Target: a volume per atom of 20.08 Å³ for HfPtS4 (P2/m), to within 0.03 Å³. Variable: strain along [100] under uniaxial stress. Calculations: MACE-MPA-0+D3(BJ), MACE 0.3.16. Calculations are available only at -2, -1, 0, +1 and +2 %.

The first run, at 0 %, gives 19.93 Å³. It is known that stretching a crystal usually gives it more volume. As the value so far is too low, the search continued with +1 %. The result was 20.07 Å³. This meets the target within the tolerance. No further runs were made.